The aim was to find which of 12 crystals that contain nitrogen has a density of 10.23 g/cm³ to within 0.30 g/cm³. Candidates were calculated one after another with UPET 0.3.1 at the PET-OMat-S level. For each candidate, the mean atomic mass is already known and is given in the table below.

| candidate | structure | mean atomic mass (u) |
|---|---|---|
| AlIn5N6 | P-4m2 | 57.09 |
| Zr4Nb2C3N3 | Pm | 52.40 |
| B2AsN | P-4m2 | 27.64 |
| ZrHf2W3N6 | P-6 | 90.31 |
| TaWN2 | Pmm2 | 98.20 |
| Sc2GaIn2N5 | C2/m | 45.93 |
| CrFeN2 | P3m1 | 33.96 |
| HfTaNb2N4 | P3m1 | 75.16 |
| Al7InN8 | Cm | 25.98 |
| Sc2ZrHf5N2 | Amm2 | 110.16 |
| RuMoN | P4/nmm | 70.34 |
| HfCrN2 | Imm2 | 64.62 |

The choice of the next candidate was based on earlier results for crystals that contain nitrogen, according to which a higher mean atomic mass is mostly accompanied by a higher density. For CrFeN2, the first candidate, the density was calculated as 5.61 g/cm³. This result is too low, so a crystal with a higher mean atomic mass was chosen next: RuMoN, whose mean atomic mass is 70.34 u. It gave 10.09 g/cm³. This crystal is therefore the one that was sought, and the search was ended.